Finding the biaxial strain in the (001) plane that gives Mg2SO (P4/mmm) a target density

Using PET-MAD-S 1.6+D3(BJ) in UPET 0.3.1, the biaxial strain in the (001) plane was adjusted from run to run to bring the density of Mg2SO (P4/mmm) to 2.935 g/cm³, within 0.004 g/cm³. The available settings are limited to -1, -0.5, 0, +0.5 and +1 %.

A first calculation at 0 % returns 2.945 g/cm³. It is known that stretching a crystal usually lowers its density. As the value at this point was too high, +0.5 % was chosen next and returned 2.923 g/cm³. Between the neighbouring settings 0 % and +0.5 % the result passes through 2.935 g/cm³, but no available setting lands within the tolerance. The best is 0 %, which gave 2.945 g/cm³. By linear interpolation the target would be reached at about +0.23 %.